The question here is at which thickness of a film with (001) faces the band gap of InCl (Cmcm) reaches 1.711 eV, within 0.030 eV. Calculations with PBEsol in GPAW answer it. The crystal structures themselves had been relaxed beforehand with a different method, r2SCAN. Since the calculations can only be done at 6.8, 11.3, 15.8 and 20.3 Å, the question really comes down to which of these settings gets closest.

A first run at 6.8 Å gives 1.992 eV. Starting at an extreme setting has a useful consequence here: the value was too high, so every remaining candidate lies on the same side. The next run used 15.8 Å and returned 1.530 eV. The target lies between the results at 6.8 Å and 15.8 Å, so the next run is at 11.3 Å, between the two. It gives 1.717 eV. That is within the tolerance, so the search stops here.